Target: a strain normal to the plane of 1.175 % for ZrTi2N3 (C2/m), within 0.200 %, to be reached by adjusting the biaxial strain in the (010) plane. Runs use r2SCAN in VASP. The settings open to us are limited to -2.4, -1.2, +1.2 and +2.4 %.

First run at +2.4 % gives -1.485 %.
Next run: +1.2 %, chosen because the value is too low and a crystal that is stretched in a plane usually gets thinner across it. It gives -0.761 %.
Following a straight line through the last two runs, about -2.0 % should hit the target. At -2.4 %, the nearest setting available, the result is 1.713 %.
A straight line through the last two runs reaches the target at about -1.6 %. The nearest available setting is -1.2 %, which gives 0.830 %.
Neither -2.4 % nor -1.2 % is within the tolerance, although 1.175 % falls between their results and no available setting lies between them. Best: -1.2 %, 0.830 %. Interpolating linearly gives about -1.7 %.